**Screening crystals of space group I-4 that contain oxygen for a target minimum direct gap**

Which of the 9 crystals of space group I-4 that contain oxygen reaches a minimum direct gap of 1.479 eV, within 0.100 eV? We answer this by calculating candidates one at a time with PBEsol in Quantum ESPRESSO. To guide the choice, the table gives the mean atomic mass of every candidate, which we already have.

| candidate | mean atomic mass (u) |
|---|---|
| AlAsO4 | 28 |
| BeSO4 | 18 |
| SiPbO4 | 50 |
| SrHfTiPbO6 | 62 |
| SnSiO4 | 35 |
| MgZrHfPbO6 | 60 |
| RbLaAu4O8 | 81 |
| CsLaAu4O8 | 85 |
| CaZrHfPbO6 | 61 |

Within crystals of space group I-4 that contain oxygen, earlier results link a higher mean atomic mass to a smaller minimum direct gap in most cases. This relation shapes the choice of candidates.

For the first candidate, SiPbO4, the result is 2.304 eV. Too high. We therefore moved to a higher mean atomic mass and took CaZrHfPbO6, with 61 u. It yields 3.334 eV. Against the rule of thumb, CaZrHfPbO6 takes us further from the target. Clearly the mean atomic mass is not the only factor. Since the value is too high, we picked RbLaAu4O8, which has a higher mean atomic mass of 81 u. The result is 1.653 eV. A linear estimate from the two most recent results gives a mean atomic mass of about 83 u. The nearest remaining crystal is CsLaAu4O8, with 85 u, and it gives 1.543 eV. The result lies close enough to 1.479 eV, which makes this crystal the one we wanted. The search ended after four runs.